## Setting biaxial strain in the (001) plane to obtain a target mean nearest-neighbour distance for Cu2SiO4 (I4_1/amd)

This search looked for the biaxial strain in the (001) plane that brought the mean nearest-neighbour distance of Cu2SiO4 (I4_1/amd) to 1.751 Å, with a tolerance of 0.001 Å, using SevenNet-l3i5 in SevenNet. Runs were possible only at the following settings: 0, +0.8, +1.6 and +2.4 %.

Starting at 0 %, the calculated value was 1.739 Å. Because stretching a crystal usually moves its atoms apart, a result that was too low indicated which side to search next. The workflow ran +1.6 % and obtained 1.752 Å. This was within the tolerance of the target, and the search ended after two runs.